This search targets an elastic constant C11 of 339.66 GPa (within 10.00 GPa) among 12 crystals of three elements. I calculate candidates one by one with PET-MAD-S 1.6 in UPET. I start from the mean nearest-neighbour distance values of the candidates, known from earlier calculations and collected in the following table.

```
candidate         mean nearest-neighbour distance (Å)
La2I3Br3 (P-6)                                 3.2105
Sr2PBr (R-3m)                                  3.0917
HfTi2N3 (I4/mmm)                               2.1034
HfSi5Ge6 (P3m1)                                2.4162
GaIn2As3 (I-4m2)                               2.5611
TiMoC (P31m)                                   2.1137
K2WCl6 (Fm-3m)                                 2.6079
Cd4PbS5 (I4/mmm)                               2.6894
AgAuSn (R3m)                                   2.8499
CdCu4S5 (R3m)                                  2.2754
ScTaP2 (P-3m1)                                 2.5587
Ca2AuN (R3m)                                   2.5965
```

In earlier results for crystals of three elements, candidates with a larger mean nearest-neighbour distance mostly showed a lower elastic constant C11. I choose the next candidate accordingly.

I start with Sr2PBr, whose elastic constant C11 comes out as 66.92 GPa. The value lies below the target, so I select HfSi5Ge6, with a smaller mean nearest-neighbour distance of 2.4162 Å. I find 109.09 GPa. With the result below the target, I move to HfTi2N3, whose mean nearest-neighbour distance of 2.1034 Å is smaller. The calculation gives 443.09 GPa. A straight line through the last two results puts the target at a mean nearest-neighbour distance of about 2.2003 Å. Of the remaining candidates, CdCu4S5 (2.2754 Å) comes closest and gives 105.00 GPa. The last two results, joined by a straight line, place the target at a mean nearest-neighbour distance of roughly 2.1560 Å. I take TiMoC, whose mean nearest-neighbour distance of 2.1137 Å is closest, and obtain 338.57 GPa. The value agrees with 339.66 GPa within the tolerance, so this crystal is the answer to the search.